I sought, among 10 films that contain germanium, a crystal with an ionisation energy of 9.974 eV within 0.200 eV. The ionisation energy was computed with PBE0@PBE in GPAW, one candidate at a time. Before these calculations, I relaxed the structures with a different method, PBE. I begin with the band gap of the candidates, known from earlier calculations and given in the table below.

| candidate | crystal structure | film | band gap (eV) |
|---|---|---|---|
| GeTe(11-20) | – | 13 Å, Ge at the surface | 1.62 |
| Ge2SnN4(010) | P2_1/m | 6.4 Å | 2.24 |
| Ge2SnTe2S(010) | Cm | 6.3 Å | 1.59 |
| Ge3N4(0001) | – | 8 Å, N at the surface | 2.58 |
| Ge5Te3SeS(010) | Cm | 4.1 Å | 2.07 |
| SiGe(110) | zinc blende | 21.8 Å, H-capped | 2.03 |
| Cs2GeF6(110) | Fm-3m | 9.7 Å | 8.86 |
| Ge15As2N18(0001) | – | 8 Å, As at the surface | 2.76 |
| HfGeTe4(110) | Cmc2_1 | 7.7 Å | 1.63 |
| SiGeO4(001) | P2_1 | 21.4 Å | 5.24 |

In earlier results for films that contain germanium, the band gap and the ionisation energy have mostly risen together, a larger band gap going with a higher ionisation energy. I follow this trend in picking the next candidate.

I began with GeTe(11-20), for which the ionisation energy comes out as 5.320 eV. This is too low, so I turned to a crystal with a larger band gap: Cs2GeF6(110), whose band gap is 8.86 eV. It gives 10.313 eV. This is too high, so I turned to a crystal with a smaller band gap: SiGeO4(001), whose band gap is 5.24 eV. It gives 9.906 eV. The search is over: this is the crystal that meets the target of 9.974 eV.